The task is to determine the biaxial strain in the (001) plane that brings the density of HfMoS4 (Pm) to 6.134 g/cm³, allowing a deviation of 0.020 g/cm³. Each run is a PBE+D3(BJ) calculation in VASP. Consider only -2, -1, 0, +1 and +2 %, since runs at any other setting are not possible here.

The run at 0 % returns 5.947 g/cm³.

The value so far is too low. Since stretching a crystal usually lowers its density, the next setting is −2 %. It gives 6.128 g/cm³. This lies within the tolerance, and the search ends.